# Sifting through crystals of space group Pnma in pursuit of a given volume per atom

Calculations with PBE in VASP 6.6.1, made one candidate at a time, are used to find which of 15 crystals of space group Pnma reaches a volume per atom of 8.44 Å³, within 0.40 Å³.

What we do know beforehand is the mean atomic mass of every candidate, as follows.

| candidate | mean atomic mass (u) |
|---|---|
| MgNi2P | 43 |
| ErLu2Fe | 143 |
| FeRhSi | 62 |
| LuMnSi | 86 |
| GeO2 | 35 |
| TiNiAs | 60 |
| Ni2SnP | 67 |
| PdGe | 90 |
| TmCoSn | 116 |
| Mn2FeSn2 | 81 |
| GaHO2 | 26 |
| BaZnFeAs2 | 82 |
| TiNiGe | 60 |
| ErNiSi | 85 |
| Tb2ErCoGe2 | 115 |

For crystals of space group Pnma, past results indicate that the mean atomic mass and the volume per atom tend to rise together. A higher mean atomic mass therefore points to a larger volume per atom, which informs the next choice.

We start with Mn2FeSn2, which gives 16.55 Å³. Too high, so we turn to a lower mean atomic mass, choosing GaHO2 (26 u), which gives 8.55 Å³. With that result, the search has found its crystal, after two runs.